Among 14 crystals of space group P6/mmm, which one has a volume per atom of 15.041 Å³, within 0.600 Å³? PET-MAD-S 1.6 calculations in UPET 0.3.1 are run for one candidate at a time. The mean atomic mass of each candidate is already known:

| candidate | mean atomic mass (u) |
|---|---|
| Sc2Nb2Al3 | 51 |
| Li2Ag | 41 |
| YP2 | 50 |
| SrW6O18 | 59 |
| ScB2 | 22 |
| LaRu3Si2 | 83 |
| LaAg3Si2 | 86 |
| SrZn5 | 69 |
| Ti | 48 |
| SnSb | 120 |
| GaSb | 96 |
| CoSn | 89 |
| BaGa2 | 92 |
| MoO3 | 36 |

For crystals of space group P6/mmm, mean atomic mass and volume per atom mostly rise together: a higher mean atomic mass, a larger volume per atom. This guides which candidate comes next.

1. First candidate: YP2, with 18.600 Å³.
2. Above the target. A lower mean atomic mass is needed, so ScB2 comes next, with 22 u. Its result is 10.047 Å³.
3. A straight line through the last two points meets the target near a mean atomic mass of 38 u. Among those left, MoO3 is nearest with 36 u. Its result is 14.894 Å³.

This crystal meets the target. Done.